This report covers a search for the biaxial strain in the (001) plane that gives ZrO2 (P4_2/nmc) a volume per atom of 10.687 Å³ within 0.030 Å³, based on PBEsol calculations in GPAW 26.7.0. The search is confined to -2.4, -1.6, -0.8 and 0 %, since runs are possible at these settings only.

The initial calculation is made at 0 % and returns 11.011 Å³. Status: the value is too high. It is known that stretching a crystal usually gives it more volume. Setting -0.8 % lies on the side this indicates, and its result is 10.873 Å³. By a linear estimate the target lies at about -1.88 %. The nearest setting, -1.6 %, is run next and gives 10.740 Å³. Not far enough yet. At -2.4 %, further along, the value is 10.612 Å³. The search stops here without a result inside the tolerance. The target, 10.687 Å³, falls between the values from the neighbouring settings -2.4 % and -1.6 %. Setting -1.6 % gives the closest value, 10.740 Å³. By linear interpolation, the target would be reached at about -1.93 %.